The task is to find the biaxial strain in the (0001) plane that brings the maximum zone-centre phonon frequency without LO shift of GaInSe2 (R3m) to 258.51 cm⁻¹, within 0.70 cm⁻¹. Each run is a calculation with PBE+D3(BJ) in VASP. Only the settings 0, +1, +2 and +3 % can be computed. Values between them are not available.

The first run, at 0 %, gives 263.57 cm⁻¹. The value from the first run is too high. That run used the outermost setting, so nothing lies further in that direction. We therefore turn to +2 %, and obtain 253.84 cm⁻¹. A straight line through the last two runs reaches the target at about +1.0 %. The nearest available setting is +1 %. It gives 258.19 cm⁻¹. The target of 258.51 cm⁻¹ is thus met. The search required three runs.

The following table summarises the runs. The order is that in which they were carried out.

| strain (%) | max. phonon at Γ, no LO shift (cm⁻¹) |
|---|---|
| 0 | 263.57 |
| 2 | 253.84 |
| 1 | 258.19 |